## Setting the mean nearest-neighbour distance of Zn2TeS (P3m1) by biaxial strain in the (0001) plane

This memo tracks a search on Zn2TeS (P3m1). The biaxial strain in the (0001) plane is varied until the mean nearest-neighbour distance is 2.4253 Å within 0.0010 Å. All runs use PBEsol in Quantum ESPRESSO. Runs are possible at 0, +1, +2 and +3 % only.

The first run is at 0 %. It gives 2.3992 Å. The value so far is too low. Since stretching a crystal usually moves its atoms apart, the next setting is +2 %. It gives 2.4171 Å. By a straight line through the last two results, the target lies at about +2.9 %. Closest setting: +3 %. It gives 2.4258 Å. That meets the target of 2.4253 Å within the tolerance. No further runs are needed.